## Ge2Bi2Te5 (P-3m1): volume per atom against biaxial strain in the (0001) plane

The target is a volume per atom of 31.01 Å³ for Ge2Bi2Te5 (P-3m1), within 0.04 Å³. The setting to vary is the biaxial strain in the (0001) plane. Each run uses rev-vdW-DF2 in VASP 6.6.1. We can run the calculation at -2.4, -1.6, -0.8 and 0 % only.

First run: -2.4 %. Result: 30.48 Å³. At this point the value is too low. The next setting follows from a known fact: stretching a crystal usually gives it more volume. So we take -1.6 %. This gives 30.75 Å³. A straight line through the last two runs reaches the target at about -0.83 %. The nearest available setting is -0.8 %. It gives 31.00 Å³. That is close enough. The search took three runs.

The table below lists all runs in the order in which they were made.

| strain (%) | volume per atom (Å³) |
|---|---|
| -2.4 | 30.48 |
| -1.6 | 30.75 |
| -0.8 | 31.00 |